The task is to pick, from 13 crystals of four elements, a crystal with a minimum direct gap of 3.289 eV within 0.200 eV. We calculate the minimum direct gap with HSE03 in VASP 6.6.1, one candidate at a time. The crystal structures had been relaxed beforehand with PBEsol. The candidates and their known mean atomic mass are these:

| candidate | structure | mean atomic mass (u) |
|---|---|---|
| KScTi2O6 | P4/mmm | 27.58 |
| Ba2ScTaO6 | Fm-3m | 59.66 |
| TaZnSbO6 | F-43m | 51.56 |
| ScAlGaN3 | P3m1 | 30.61 |
| VBe2BO6 | R3 | 17.58 |
| KScTi2O6 | I-42m | 27.58 |
| Li3TaTe2Se2 | Cmm2 | 76.86 |
| Ge2BiSbSe5 | Cm | 96.76 |
| AlIn3As3P | P3m1 | 78.40 |
| MgCdHF3 | Cmcm | 32.45 |
| KNa4LiSb2 | R-3m | 47.69 |
| Y2ScAlO6 | P-6m2 | 34.57 |
| ScAl2GaN4 | P3m1 | 28.08 |

Earlier results help here. Among crystals of four elements, those whose mean atomic mass is higher mostly have a minimum direct gap that is smaller, and this guides the choice. The search opens with ScAlGaN3, whose minimum direct gap is 3.066 eV. Since the result is too low, we move to KScTi2O6 (P4/mmm), whose mean atomic mass of 27.58 u is lower. Its result is 3.239 eV. This is the crystal that was sought, so the search ends here.